Finding the biaxial strain in the (0001) plane at which Ga3InSe3S (P3m1) reaches a target volume per atom

Target: a volume per atom of 24.60 Å³ ± 0.07 Å³ for Ga3InSe3S (P3m1). Runs with r2SCAN+rVV10 in the unnamed code vary the biaxial strain in the (0001) plane until the target is met. Runs are possible only at -2, -1, 0, +1 and +2 %.

Starting at 0 %, the calculation returns 24.92 Å³. With the value too high, the search turns to −1 %, because stretching a crystal usually gives it more volume. The run gives 24.58 Å³. That is within the tolerance. The search ends after two runs.